Which of the 11 crystals of space group P4/mmm reaches a formation energy of -1.84 eV/atom, within 0.10 eV/atom? The candidates are calculated in turn with MACE-MPA-0, using MACE.

For each candidate, the mean nearest-neighbour distance has already been calculated. These values are collected in the following table.

| candidate | mean nearest-neighbour distance (Å) |
|---|---|
| MnGe3TeSe3 | 2.84 |
| CoRu2Mo | 2.66 |
| K2BrCl | 3.39 |
| Ba2TiTaO6 | 2.19 |
| HfTa3O8 | 2.17 |
| InNi6As | 2.53 |
| Ta2NbVC4 | 2.21 |
| Ca2ZrTiO6 | 2.14 |
| Cs2NbSbO6 | 2.25 |
| La2Ti2SO5 | 2.19 |
| TiNbAsC | 2.39 |

Among crystals of space group P4/mmm, a larger mean nearest-neighbour distance has mostly been found together with a higher formation energy in earlier results. The search makes use of this. The calculation for InNi6As, the first candidate, yields -0.13 eV/atom. Too high. We move to a smaller mean nearest-neighbour distance and take Ca2ZrTiO6, whose mean nearest-neighbour distance is 2.14 Å. The result is -3.20 eV/atom. A straight line through the last two results puts the target at a mean nearest-neighbour distance of about 2.31 Å. Of the remaining candidates, Cs2NbSbO6 comes nearest (2.25 Å), and it gives -1.87 eV/atom. The result falls within the tolerance, and the search among the crystals stops here after three runs.